Choice of shear strain between [100] and [001] for a required mean nearest-neighbour distance in AlInAsP (Pmm2)

For AlInAsP (Pmm2), which shear strain between [100] and [001] gives a mean nearest-neighbour distance of 2.4501 Å within 0.0006 Å? Calculations with PBEsol in VASP 6.6.1 answer this. The run grid is fixed at 0, +1.5, +3 and +4.5 %. Points between these settings cannot be run.

Start at +1.5 %. Result: 2.4481 Å. Too low, and one point cannot show the trend. Second run at 0 %: 2.4512 Å. No setting meets the tolerance. The target 2.4501 Å lies between the results for 0 % and +1.5 %, two neighbouring settings. Neither is close enough. The nearest is 0 %, with 2.4512 Å. A straight line between the two results reaches the target at about +0.5 %.